This entry searches 9 crystals of space group Amm2 for one with a density of 5.531 g/cm³, allowing 0.100 g/cm³. I calculate candidates in turn with r2SCAN+D3(BJ), using GPAW. For all candidates the mean atomic mass is known in advance:

```
candidate	mean atomic mass (u)
Ga3BP3N	40.9
GaIn3P4	67.3
GaIn3Sb4	112.7
Zn4TeS3	60.7
Cu3Au3Sn2	127.4
Zn4TeSe3	78.3
AlB5P2N4	16.6
GaIn3Sb2P2	90.0
InB5P2N4	23.9
```

Earlier results for crystals of space group Amm2 show that those with a higher mean atomic mass mostly have a higher density. This guides the choice of the next candidate.

The first candidate is Zn4TeS3, and its density comes out as 4.760 g/cm³. That is too low, so the next candidate should have a higher mean atomic mass: GaIn3P4, with 67.3 u. It gives 4.652 g/cm³. The result for GaIn3P4 moved away from the target, against the rule of thumb, so mean atomic mass is not all that matters. The search continues. Since the value is too low, a higher mean atomic mass is needed. Zn4TeSe3 has 78.3 u and gives 5.519 g/cm³. With this, the crystal that meets the target of 5.531 g/cm³ is found, and the search ends.